Among 11 crystals that contain tin, which one reaches a minimum direct gap of 1.163 eV, within 0.060 eV? Candidates are calculated one by one with LDA in SIESTA 5.4.2. For all candidates, the mean atomic mass is known beforehand:

```json
[
  {"candidate": "BaHf2SnO6", "structure": "Pmm2", "mean atomic mass (u)": 70.90},
  {"candidate": "ZrHfSn2O6", "structure": "P4/mmm", "mean atomic mass (u)": 60.31},
  {"candidate": "SnC", "structure": "wurtzite", "mean atomic mass (u)": 65.36},
  {"candidate": "ZnSnO3", "structure": "R-3", "mean atomic mass (u)": 46.42},
  {"candidate": "Si3Sn2", "structure": "Cm", "mean atomic mass (u)": 64.33},
  {"candidate": "Sn4TeSeS2", "structure": "Pm", "mean atomic mass (u)": 93.19},
  {"candidate": "SnPbP2", "structure": "R3m", "mean atomic mass (u)": 96.96},
  {"candidate": "Sr2SnPbO6", "structure": "I4/m", "mean atomic mass (u)": 59.71},
  {"candidate": "SiSn", "structure": "P-6m2", "mean atomic mass (u)": 73.40},
  {"candidate": "CdGe2SnO7", "structure": "C2", "mean atomic mass (u)": 44.40},
  {"candidate": "Ti2SnPbO6", "structure": "P4/mmm", "mean atomic mass (u)": 51.76}
]
```

Going by earlier results for crystals that contain tin, those with a higher mean atomic mass mostly have a smaller minimum direct gap. This guides which one to try. For Sr2SnPbO6, the first candidate, the calculation gives 0.972 eV. To bring the value up, Ti2SnPbO6 is next, as its mean atomic mass is lower (51.76 u). The result is 1.187 eV. This crystal matches 1.163 eV within tolerance, which ends the search.